We looked for the share of C replaced by N that brings the transverse speed of sound of HfC (rock salt) to 2.6 km/s, with a tolerance of 0.1 km/s, using SevenNet-0 in SevenNet. Our choice was restricted to the settings we could actually run, which were 0, 25, 50, 75 and 100 %.

The run at 0 % comes out at 3.5 km/s. The value from the first run, at the extreme setting, was too high. With only one direction left to go, we moved on to 50 %. This run gave 3.1 km/s.

We moved in the right direction, just not far enough. Going on to 100 % gives 2.6 km/s. That is within the tolerance, so the search stops here.